Our question is simple to state: what biaxial strain in the (0001) plane brings the in-plane stress of MgZn3O4 (P3m1) to 1.628 GPa, to within 0.300 GPa? Calculations with r2SCAN in VASP will tell us. Runs are available at -1.6, -0.8, +0.8 and +1.6 % and at no other settings.

A first calculation at −1.6 % yields −3.675 GPa.

A value that is too low can be corrected with some basic physics: more stretching needs more tensile stress. So we move to +0.8 %. This gives 1.799 GPa. That result is close enough to 1.628 GPa, and we can stop.